**Setting the in-plane stress of SnSiO4 (Cmmm) by variation of biaxial strain in the (100) plane**

This entry records a search for the biaxial strain in the (100) plane at which SnSiO4 (Cmmm) has an in-plane stress of 4.880 GPa, to within 0.600 GPa. All runs use CHGNet 0.3.0+D3(BJ) in the chgnet package. The accessible settings are limited to -1.6, -0.8, +0.8 and +1.6 %, and the answer is therefore confined to these values.

The initial run at +0.8 % returned 3.445 GPa. The present result is too low, and because more stretching needs more tensile stress, the appropriate side of the range is clear. The next run, at +1.6 %, returned 6.376 GPa. No available setting gives a result within the tolerance. The two settings on either side of the target of 4.880 GPa are +0.8 % and +1.6 %, and the closer of them is +0.8 %, which gave 3.445 GPa. Linear interpolation between their results indicates a setting of about +1.19 %.